Here it is shown how the share of Pt replaced by Au can be found at which the volume per atom of Pt2SnBi (P-6m2) equals 21.68 Å³ to within 0.10 Å³. Each run is a calculation with PET-MAD-S 1.6 in UPET. It should be kept in mind that runs are possible at 0, 25, 50, 75 and 100 % and at no other settings.

To begin with, a calculation is made at 100 %. It gives 24.25 Å³.

The search was started at an extreme setting, and the result came out too high. Only one direction is left open. With 50 %, the next run yields 23.25 Å³.

The target has not yet been reached, although the last step went the right way. A run further on, at 25 %, gives 22.41 Å³.

By a linear estimate through the last two points, about 3 % would be needed. The run is therefore made at 0 %, the nearest available setting, and gives 21.64 Å³.

The required accuracy has been reached, and the search is finished with four runs.